Which of 10 point defects in crystals that contain arsenic has a change in volume per atom of 0.69 %, within 0.08 %? You calculate the change in volume per atom for one candidate at a time with PET-OMat-S+D3(BJ) in UPET. Previous calculations supply the distance to the site's neighbours of all candidates, listed below.

| candidate | crystal structure | defect | mean distance to neighbours (Å) |
|---|---|---|---|
| Al2Ga3InAs6 | P3m1 | Ge-doped, cell of 48 atoms | 2.50 |
| Ga6AsP5 | P3m1 | 6.67% Si | 2.36 |
| Ga6As5P | P3m1 | Zn-doped, cell of 36 atoms | 2.42 |
| Al3SbAsP | P3m1 | Se-doped, cell of 24 atoms | 2.59 |
| Mg6BiSbAs2 | Fmm2 | Se-doped, cell of 50 atoms | 2.80 |
| GaAlAs2 | R3m | Cd-doped, cell of 28 atoms | 2.60 |
| In3AsP2 | P3m1 | Ru-doped, cell of 24 atoms | 2.31 |
| KNa2AsO4 | I-42m | Si-doped, cell of 32 atoms | 1.65 |
| Al3CuAs2Se2 | P-4m2 | Ge-doped, cell of 32 atoms | 2.51 |
| GaAs | zinc blende | Si-doped, cell of 32 atoms | 2.40 |

Earlier results for point defects in crystals that contain arsenic show that a larger distance to the site's neighbours mostly goes with a larger change in volume per atom. We use this to choose the next candidate.

You start with Si-doped GaAs, which gives -0.27 %. The value is too low. Next is Cd-doped GaAlAs2, whose distance to the site's neighbours of 2.60 Å is larger, and the result is 1.45 %. A straight line through the two latest results reaches the target at a distance to the site's neighbours of about 2.51 Å. The best match left is Ge-doped Al3CuAs2Se2 (2.51 Å), and it yields 0.70 %. The value is close enough to 0.69 %, so this crystal is the answer.